For SrAgOF (P4/nmm), we vary the pressure and calculate the volume per atom with PBE in VASP until it meets 16.036 Å³, within 0.070 Å³. Our setup supports runs at 0, 2, 4 and 8 GPa only.

Starting at 4 GPa, the calculation gives 15.239 Å³.
Because pressure lowers the volume per atom, a result that is too low points to 2 GPa as the next setting. That run gives 15.606 Å³.
From a linear estimate on the last two points, the target lies at about -0.3 GPa. The run at the nearest setting, 0 GPa, gives 16.028 Å³.
This lies within the tolerance of the target, so the search ends here.